Which strain along [001] under uniaxial stress gives AlAgB4C4 (P2/m) the wanted transverse strain

For AlAgB4C4 (P2/m), we look for the strain along [001] under uniaxial stress at which the transverse strain equals 0.215 % to within 0.020 %. Each run uses PBE in GPAW 26.7.0. The available runs cover -1, -0.5, +0.5 and +1 % and no other settings.

The first run, at +1 %, gives -0.234 %. So far the result is too low. It is known that a crystal that is stretched in one direction usually shrinks across it. This points to -0.5 % as the next setting, which yields 0.112 %.

A linear estimate from the last two runs puts the target near -0.95 %. We run at -1 %, the closest available setting, and obtain 0.221 %. That meets the target of 0.215 % within the tolerance. The search ends after three runs.